### Choice of pressure for a required band gap in Li2O2 (P6_3/mmc)

We need the pressure that brings the band gap of Li2O2 (P6_3/mmc) to 2.16 eV, within 0.01 eV. Runs are made with PBE in the unnamed code. Runs are possible at -1, 0, 0.7, 1.5, 3, 5, 7.5 and 10 GPa only.

The first run is at 0 GPa. It gives 2.11 eV. The result falls short. A second setting is needed to see the slope. At 3 GPa we get 2.16 eV. This falls within the tolerance, and the search is done.